The task: find which of 14 crystals of space group Cmcm reaches a maximum zone-centre phonon frequency without LO shift of 628.4 cm⁻¹, within 20.0 cm⁻¹, calculating one candidate at a time with MACE-MPA-0 in MACE 0.3.16. The table lists the known mean atomic mass of every candidate.

```
candidate  mean atomic mass (u)
AlNiRu                     62.2
NaSbO3                     38.5
VZnO3                      32.9
ZrSn2                     109.5
K2PbO3                     55.6
CaCuTeO                    61.8
Nb3Mo                      93.7
BaMgSO                     52.4
NiCu2Sn                    76.1
BaZr2SnO6                  53.4
SrMgO2                     36.0
Li2AgSb                    60.9
NaCu2Br3                   65.0
ZrGe2                      78.8
```

Among crystals of space group Cmcm, a higher mean atomic mass mostly goes with lower values of maximum zone-centre phonon frequency without LO shift, according to earlier results. The search uses this. The first result, for NiCu2Sn, is 205.8 cm⁻¹. That is too low, so a crystal with a lower mean atomic mass comes next: SrMgO2, with 36.0 u. It gives 635.7 cm⁻¹. Being close enough to 628.4 cm⁻¹, this crystal ends the search.